**Finding the share of N replaced by As at which AlN (wurtzite) reaches a wanted volume per atom**

I search for the share of N replaced by As at which the volume per atom of AlN (wurtzite) comes to 23.010 Å³, accepting a deviation of 0.600 Å³. Each run is a PET-OMAD-S calculation in UPET. For the calculations, I am limited to 0, 16.7, 66.7, 83.3 and 100 %.

My first calculation is at 16.7 %, and the result is 11.974 Å³. The value is below the target. To learn which direction raises it, I run a second point at 66.7 % and get 17.580 Å³. The result improved but is not there yet, so I continue in the same direction to 83.3 %, finding 20.129 Å³. Still not far enough. I move on to 100 % and obtain 22.893 Å³. I am now within the tolerance of the target and stop after four runs.

All runs from the steps above are listed below in the order I made them.

```
share replaced (%)  volume per atom (Å³)
16.7                              11.974
66.7                              17.580
83.3                              20.129
100                               22.893
```